At which share of Si replaced by Sn does the shear modulus of SiC (zinc blende) come to 93.37 GPa, within 5.00 GPa? We answer this with calculations using LDA in GPAW. Calculations were possible only at 0, 25, 50, 75 and 100 %.

Starting with 75 %, we get 107.38 GPa. This is too high, but a single point does not show the direction, so we make a second run at 100 %. The result is 93.09 GPa. The result is within the tolerance, so the search is complete after two runs in total. If we interpolate between the runs, a value of exactly 93.37 GPa would lie near 99.5 %.